### Matching a target minimum optical phonon frequency within crystals that contain magnesium

Using WC in SIESTA 5.4.2, I calculate the minimum optical phonon frequency of one candidate at a time, looking among 13 crystals that contain magnesium for a value of 58.9 cm⁻¹ within 9.0 cm⁻¹. For guidance, here is the mean atomic mass of each candidate, known beforehand.

<table>
<tr><th>candidate</th><th>structure</th><th>mean atomic mass (u)</th></tr>
<tr><td>Li2MgPb</td><td>P6_3/mmc</td><td>61.35</td></tr>
<tr><td>MgSe</td><td>wurtzite</td><td>51.64</td></tr>
<tr><td>MgCuS2</td><td>C2/m</td><td>37.99</td></tr>
<tr><td>MgZnSe2</td><td>Pmn2_1</td><td>61.91</td></tr>
<tr><td>MgGa2Sb2</td><td>R-3m</td><td>81.45</td></tr>
<tr><td>MgHg2TeSe2</td><td>Immm</td><td>118.50</td></tr>
<tr><td>MgPbS2</td><td>R3m</td><td>73.91</td></tr>
<tr><td>MgSnN2</td><td>P3m1</td><td>42.76</td></tr>
<tr><td>MgB2</td><td>P6/mmm</td><td>15.31</td></tr>
<tr><td>MgAuF3</td><td>cubic perovskite</td><td>55.65</td></tr>
<tr><td>Mg2HgTe2Se</td><td>P3m1</td><td>97.23</td></tr>
<tr><td>Mg2CdAg</td><td>Heusler</td><td>67.22</td></tr>
<tr><td>MgPd</td><td>P4/mmm</td><td>65.36</td></tr>
</table>

Guide for the choice: in earlier results for crystals that contain magnesium, crystals with a higher mean atomic mass have mostly had a lower minimum optical phonon frequency.

1. I start with Li2MgPb, which gives 26.6 cm⁻¹.
2. The result is below the target. Next is MgSe, whose mean atomic mass is lower at 51.64 u. It gives 60.7 cm⁻¹.

The result is close enough to 58.9 cm⁻¹. I take this crystal as the answer.